The target is a density of 2.058 g/cm³ for K3ZnH5 (I4/mcm), to within 0.004 g/cm³. The setting varied is biaxial strain in the (001) plane, and each run uses PBEsol in GPAW 26.7.0. The data cover the settings -1.5, -0.75, 0, +0.75 and +1.5 % and no others.

Starting at 0 % yields 2.101 g/cm³.
The value so far is too high. Since stretching a crystal usually lowers its density, the next setting is +1.5 %, on the side this points to. It gives 2.059 g/cm³.
That result meets the target of 2.058 g/cm³ within the tolerance, so no further runs are needed.